The question is at which shear strain between [001] and [100] the mean nearest-neighbour distance of Ta4BC (I422) reaches 2.4366 Å, within 0.0040 Å. Calculations with r2SCAN in VASP answer it. The set of accessible settings is limited to 0, +2.25, +4.5 and +6.75 %.

The first run is made at 0 %. It gives 2.4439 Å. Run 1 used the outermost setting. The value was above the target. Settings past this end do not exist. The search therefore continues inward with +4.5 %. This run gives 2.4044 Å. The target is enclosed by the runs at 0 % and +4.5 %. The next run is placed at +2.25 %. The result is 2.4240 Å. Between 0 % and +2.25 % there is no further setting. Their results enclose the target of 2.4366 Å. Each result is outside the tolerance. The nearest is 0 %. It gives 2.4439 Å. The target would be reached at about +0.8 % on a straight line.